We looked for the strain along [001] under uniaxial stress at which the band gap of RbGeI2Br (Cm) comes to 0.92 eV, give or take 0.01 eV. All runs were done with PBE+D3(BJ) in VASP. For the structures, we relied on a prior relaxation with PBEsol. Runs exist for 0, +1.2, +2.4 and +3.6 % and for no other settings.

The search begins at 0 %, with a result of 0.74 eV. At the end of the range, the first run gave a value that is too low. That leaves settings on one side only. Next is +1.2 %, which gives 0.79 eV. A straight line through the last two runs reaches the target at about +4.3 %. The nearest available setting is +3.6 %, which gives 0.92 eV. That is within the tolerance, so the search stops here.

To keep track, the runs above are listed again in the table, in the same order in which they were made.

| strain (%) | band gap (eV) |
|---|---|
| 0 | 0.74 |
| 1.2 | 0.79 |
| 3.6 | 0.92 |